### Picking a crystal by density from among crystals with the half-Heusler structure

Which of these 10 crystals with the half-Heusler structure has a density of 7.20 g/cm³? We accept anything within 0.20 g/cm³ and check candidates one by one with r2SCAN+rVV10 calculations in VASP.

We don't have to calculate the mean atomic mass. It is already known for all candidates:

| candidate | mean atomic mass (u) |
|---|---|
| YPdSn | 104.68 |
| VRuSi | 60.03 |
| LiMgAs | 35.39 |
| TaFeSb | 119.52 |
| LiZnAs | 49.08 |
| NbFeP | 59.91 |
| CoSiGe | 53.22 |
| LiZnN | 28.78 |
| LiZnP | 34.43 |
| LaPdSn | 121.35 |

Earlier results for crystals with the half-Heusler structure show that those with a higher mean atomic mass mostly have a higher density, and we use this to guide the choice.

Starting with CoSiGe, the density is 6.61 g/cm³. This is below the target. The next crystal is VRuSi, whose mean atomic mass of 60.03 u is higher. It gives 6.54 g/cm³. With VRuSi we actually got further from the target, which the rule of thumb didn't predict. Clearly the mean atomic mass doesn't decide everything. As the result falls short of the target, YPdSn, with a higher mean atomic mass of 104.68 u, is calculated next and gives 7.28 g/cm³. That matches the target of 7.20 g/cm³, and we can stop after three runs.